The energy above the undeformed crystal of TlBiS2 (R-3m) is to reach 21 meV/atom, within 2 meV/atom, by choice of the isotropic strain. Runs use PBEsol in the unnamed plane-wave code. The available settings are limited to -3, -2.4, -1.8, -1.2 and -0.6 %.

First run at -1.8 %: 12 meV/atom.

So far the result is too low, and because the energy rises as the crystal is deformed further, the search moves to -3 %: 35 meV/atom.

The results at -3 % and -1.8 % bracket the target. At -2.4 %, between them, the result is 22 meV/atom.

This meets the target within the tolerance. The search ends after three runs.